The task was to identify which of 13 crystals that contain nitrogen has an elastic constant C33 of 201.9 GPa within 20.0 GPa. The elastic constant C33 was computed successively for individual candidates with PBE in VASP 6.6.1. For each candidate, the volume per atom is already available from earlier calculations and is given in the table below.

| candidate | structure | volume per atom (Å³) |
|---|---|---|
| HfCrN2 | P4/mmm | 10.619 |
| ScAl2InN4 | P-42m | 12.812 |
| GaInN2 | R-3m | 11.394 |
| ZrTa2N3 | P-62m | 11.938 |
| Zr2CN | P4/mmm | 12.596 |
| AlGaIn2N4 | P-42m | 13.456 |
| LaNO4 | I4_1/amd | 12.644 |
| ZrN | WC type | 12.448 |
| Al3P2N | P3m1 | 17.182 |
| GaInB2N4 | P-42m | 9.404 |
| TcN | NiAs type | 9.667 |
| InN | wurtzite | 16.093 |
| Al2GaB2N5 | R3m | 8.998 |

The choice of candidates was guided by earlier results for crystals that contain nitrogen, in which a larger volume per atom mostly goes with a lower elastic constant C33. The calculation for GaInB2N4, taken first, gives 430.0 GPa. To lower the result, we selected a crystal with a larger volume per atom: ScAl2InN4, at 12.812 Å³. Its calculation yields 231.2 GPa. A straight line through the two most recent results meets the target at a volume per atom near 13.314 Å³. The nearest remaining candidate, AlGaIn2N4 with 13.456 Å³, gives 210.1 GPa. Thus AlGaIn2N4, with a result of 210.1 GPa, fulfils the target of 201.9 GPa.